Task: among 12 crystals of space group Pc, find one with a minimum direct gap of 0.722 eV ± 0.090 eV. Candidates are calculated one by one with PBE in GPAW 26.7.0. The calculations used structures previously relaxed with PBEsol. The mean atomic mass, already known, is listed for each candidate:

| candidate | mean atomic mass (u) |
|---|---|
| ZrHfSe4 | 97.60 |
| Na2CaZrS4 | 38.19 |
| CaLi2ZrS4 | 34.18 |
| LuTaO4 | 69.99 |
| CaZrAu2S4 | 81.69 |
| HfTiO4 | 48.39 |
| CaZrCu2S4 | 48.33 |
| CaZrHg2S4 | 82.59 |
| Mg2GeSnN4 | 37.00 |
| NaInI2O6 | 48.76 |
| PdPtBr4 | 103.52 |
| PdPtI4 | 134.85 |

Earlier results for crystals of space group Pc show that those with a higher mean atomic mass mostly have a smaller minimum direct gap. This trend, which holds for crystals of space group Pc, was used to guide the choice.

For CaZrCu2S4, taken first, the minimum direct gap is found to be 1.054 eV.

Too high. Next is LuTaO4, whose mean atomic mass is higher (69.99 u). Result: 3.603 eV.

Departure from the rule of thumb at LuTaO4: the result moved away from the target. More than the mean atomic mass is involved. The search is continued. Since the result is too high, PdPtI4 follows, its mean atomic mass being higher at 134.85 u. It gives 0.698 eV.

This matches the target within the tolerance, and the search ends with this crystal.